Among 10 films with (010) faces, which one has an electron affinity of 3.1 eV, within 0.1 eV? To answer this, we calculate the electron affinity with PW91 in SIESTA 5.4.2, one candidate after another. Each structure had first been relaxed with a different method, PBEsol.

For each candidate, the band gap has already been calculated. We collect these values here.

| candidate | crystal structure | film | band gap (eV) |
|---|---|---|---|
| Si7Sn(010) | Cmm2 | 19.0 Å, H-capped | 0.4 |
| Al2GaIn2As5(010) | Cm | 8.3 Å | 1.2 |
| LiAsSe2(010) | Cc | 8.1 Å | 0.8 |
| Ta2O5(010) | Cmmm | 6.5 Å | 1.8 |
| V2O5(010) | Pmmn | 17.5 Å | 1.0 |
| Li2LuBiS4(010) | C2/m | 9.6 Å | 1.1 |
| Sc2TiSiO7(010) | Cm | 4.3 Å | 3.2 |
| Cu2GeS3(010) | Cc | 16.7 Å | 0.5 |
| GaInN2(010) | Pmc2_1 | 11.7 Å | 0.6 |
| Ca2Ge2Te3Se3(010) | Cm | 4.8 Å | 1.3 |

Earlier results suggest a rule that holds for films with (010) faces. Where the band gap is larger, the electron affinity is mostly smaller. We follow this rule in choosing candidates. The search starts with GaInN2(010), which gives 4.4 eV. This is too high. The next candidate should have a larger band gap. We take Ta2O5(010), with a band gap of 1.8 eV. It gives 3.6 eV. Too high. We move to a larger band gap and select Sc2TiSiO7(010), with 3.2 eV. There the value is 1.9 eV. The search ends here without a match. The results so far, together with the rule that guided the search, place the wanted crystal at a band gap between 1.8 eV and 3.2 eV. None of the untried candidates lies in that range. The closest result was that of Ta2O5(010), at 3.6 eV.